Aim of these runs: find the pressure at which the volume per atom of ScAuGe (P6_3mc) comes to 17.5 Å³ within 0.1 Å³. Method: WC, program: Quantum ESPRESSO. I can only run the calculations at 0, 2.5, 5 and 10 GPa.

Run 1, at 10 GPa, gives 16.9 Å³. The last result is too low, and pressure lowers the volume per atom. I therefore chose 2.5 GPa as the next setting. Result: 17.9 Å³.

Drawing a straight line through the last two results, I expect the target near 5.5 GPa. I run the closest setting, 5 GPa, and get 17.5 Å³. This is close enough to 17.5 Å³, and the search ends.